## A search among crystals that contain bromine for a given band gap

The question here is which of 10 crystals that contain bromine has a band gap of 2.1 eV, within 0.1 eV. The band gap is calculated one candidate at a time with PBEsol in PySCF 2.15.1. The geometries were taken from an earlier relaxation with r2SCAN. To guide the choice, the table below gives the known mean atomic mass of every candidate.

\begin{tabular}{lr}
\hline
candidate & mean atomic mass (u) \\
\hline
Cs2Ag4BrCl5 (Amm2) & 80 \\
CsCaIBr2 (P4/mmm) & 92 \\
Cs2PtBr6 (Fm-3m) & 104 \\
Cs2SnBr6 (Fm-3m) & 96 \\
CsAuBr3 (I4/mmm) & 114 \\
Cs2SnPbBr6 (I4/mmm) & 107 \\
CsGeIBr2 (P4/mmm) & 98 \\
CsSnI2Br (P4/mmm) & 117 \\
CsAg2Br2Cl (Ama2) & 91 \\
Cs2Sn2Br3Cl3 (Pmm2) & 85 \\
\hline
\end{tabular}

The choice of candidates is guided by earlier results for crystals that contain bromine, in which a higher mean atomic mass mostly came with a smaller band gap.

The first candidate is Cs2SnPbBr6, and its band gap comes out as 1.1 eV.

This is too low, so a crystal with a lower mean atomic mass is next: Cs2SnBr6, whose mean atomic mass is 96 u. It gives 1.3 eV.

The result lies below the target. We therefore move to a lower mean atomic mass and calculate Cs2Sn2Br3Cl3 (85 u), which yields 0.8 eV.

Against expectation, the result for Cs2Sn2Br3Cl3 is further off. The mean atomic mass is only a rough guide, and the search proceeds. Since the value is too low, the next candidate is Cs2Ag4BrCl5, with a lower mean atomic mass of 80 u. Its result is 2.1 eV.

It matches the target of 2.1 eV within the tolerance, and the search stops after four runs.